The aim is to establish the biaxial strain in the (0001) plane for which the strain normal to the plane of GeBiSbTe4 (R3m) lies within 0.200 % of -1.500 %. To this end, runs at several settings were made with rev-vdW-DF2 in Quantum ESPRESSO. The available settings are restricted to -2, -1, +1 and +2 %, and no intermediate values can be computed.

Starting at -1 %, one obtains 1.178 %.

The value obtained so far is too high. Since a crystal that is stretched in a plane usually gets thinner across it, the next run is made at +2 %, which gives -2.086 %.

According to a straight line through the last two points, the target lies at about +1.5 %. Of the available settings, +1 % is nearest. It yields -1.068 %.

The search ends without a setting that satisfies the tolerance. The closest result, -1.068 %, belongs to +1 %. The target of -1.500 % lies between the results for +1 % and +2 %, and a straight line between them meets it at about +1.4 %.